We want the biaxial strain in the (0001) plane at which the density of CoRh (WC type) reaches 10.299 g/cm³, within 0.020 g/cm³, and we find it with rev-vdW-DF2 calculations in VASP 6.6.1. The runs are limited to 0, +1, +2 and +3 %, and nothing in between.

We begin with 0 %, which gives 10.731 g/cm³. Right now we are too high. Here the physics helps: stretching a crystal usually lowers its density. That points us to +1 %, which gives 10.581 g/cm³. Fitting a straight line to the last two results, we land at roughly +2.9 %. The closest setting is +3 %, and there we get 10.306 g/cm³. That is within the tolerance, so we stop here after three runs.